# MgZn2SeS2 (P3m1): biaxial strain in the (0001) plane required for a target volume per atom

Calculations with PBE in ABINIT serve to find the biaxial strain in the (0001) plane at which the volume per atom of MgZn2SeS2 (P3m1) equals 23.2 Å³ within 0.1 Å³. Calculations are available only at -3, -1.5, 0, +1.5 and +3 %.

Starting at -3 %, the result is 21.4 Å³.

Since stretching a crystal usually gives it more volume and the present value is too low, 0 % is the natural next setting. It yields 22.3 Å³.

Drawn through the last two runs, a straight line meets the target at about +3.0 %. The next run is at +3 %, the nearest setting, and gives 23.2 Å³.

This falls within the tolerance, which concludes the search.